Which of 11 crystals that contain gallium has a longitudinal speed of sound of 4.7 km/s, within 0.1 km/s? The longitudinal speed of sound is calculated with PBEsol in the unnamed code, one candidate at a time.

Table: volume per atom of each candidate, from earlier calculations.

```
candidate	volume per atom (Å³)
GaTlTe2 (I4/mcm)	29.5
Al4GaN5 (R3m)	10.7
Ga2In3P5 (Imm2)	23.1
LiGaSeS (I2_12_12_1)	21.3
GaIn5As2P4 (P1)	25.3
AlGa3InSb5 (R3m)	29.9
AlGaI6O18 (P3)	14.0
AlGa2As2P (P3m1)	21.9
GaIn4N5 (R-3m)	11.9
GaPd5P (P4/mmm)	14.5
Al2Ga2Sb2PN (P2)	21.0
```

Earlier results for crystals that contain gallium show that those with a larger volume per atom mostly have a lower longitudinal speed of sound. This guides the choice of candidates. Starting with AlGa3InSb5, the longitudinal speed of sound comes out at 4.0 km/s. Too low, so next comes a crystal with a smaller volume per atom: GaIn5As2P4, at 25.3 Å³. It gives 4.7 km/s. Done: GaIn5As2P4, with 4.7 km/s.